# Screening crystals that contain gallium for a target band gap

The band gap is to be calculated, candidate by candidate, for 15 crystals that contain gallium until one matches 1.67 eV within 0.10 eV. All runs use r2SCAN in GPAW. These calculations start from structures relaxed with PBE. The mean atomic mass of each candidate is already known and listed below.

| candidate | structure | mean atomic mass (u) |
|---|---|---|
| Ga2WB2 | Imm2 | 68.98 |
| NbGa3 | I4/mmm | 75.52 |
| Al3GaB2N6 | P3m1 | 21.36 |
| LiGaSe2 | Ama2 | 58.65 |
| Al2GaSbN4 | P3m1 | 37.68 |
| AlGa2AsP2 | P3m1 | 50.55 |
| GaIn3N4 | Pm | 58.78 |
| ZnGa4HgS8 | C2 | 57.24 |
| AlGa2InAs4 | Cm | 72.62 |
| Y2GaInO6 | P-6m2 | 45.83 |
| AlGaSbP | Cm | 62.36 |
| Ga3As2N | P3m1 | 62.17 |
| Al4Ga3As6P | Cm | 56.97 |
| GaInO3 | Pnma | 46.51 |
| GaIn4As2P3 | Cm | 77.18 |

For crystals that contain gallium, a smaller band gap has mostly been found together with a higher mean atomic mass, and the selection relies on this. We start with LiGaSe2, which gives 0.71 eV. This is too low, so a crystal with a lower mean atomic mass follows: GaInO3, with 46.51 u. It gives 2.07 eV. A straight line through the last two results puts the target at a mean atomic mass of about 50.08 u. Of the remaining candidates, AlGa2AsP2 comes nearest (50.55 u) and gives 1.63 eV. After three runs, this crystal is identified as the one sought.